A crystal with a specified elastic constant C12 from among crystals of four elements

The aim was to identify, among 11 crystals of four elements, a crystal whose elastic constant C12 is 42 GPa to within 4 GPa, with each candidate calculated in turn by PET-OMAD-S in UPET. The volume per atom of each candidate is known from earlier calculations and is listed in the following table.

| candidate | structure | volume per atom (Å³) |
|---|---|---|
| Al3In3As5P | P3m1 | 25.0 |
| ReWTeSe9 | P3m1 | 25.6 |
| MgCd3Se2S2 | P3m1 | 25.9 |
| Hf2ZnCuSi4 | P-4m2 | 15.1 |
| AlGa2AsP2 | P3m1 | 21.0 |
| Al2Ga3Sb4As | R3m | 27.6 |
| MgIn2GeN4 | I-4 | 13.5 |
| Hf2TaC2N | P3m1 | 11.5 |
| Cd2HgSeS2 | P3m1 | 26.0 |
| Ba2ZnWO6 | Fm-3m | 13.3 |
| La2ZnAgSb4 | P-4m2 | 25.2 |

Among crystals of four elements, a larger volume per atom has mostly gone with a lower elastic constant C12 in earlier results, and the choice of candidates is guided by this.

1. The first candidate is ReWTeSe9, with a calculated elastic constant C12 of 161 GPa.
2. The value lies above the target, and the next candidate, Al2Ga3Sb4As, has a larger volume per atom of 27.6 Å³. It yields 32 GPa.
3. On a linear estimate, the target should be met at a volume per atom near 27.4 Å³. Cd2HgSeS2, with a volume per atom of 26.0 Å³, is the nearest of the remaining crystals and gives 46 GPa.

This crystal is therefore the one that was looked for, and the search ends after three runs.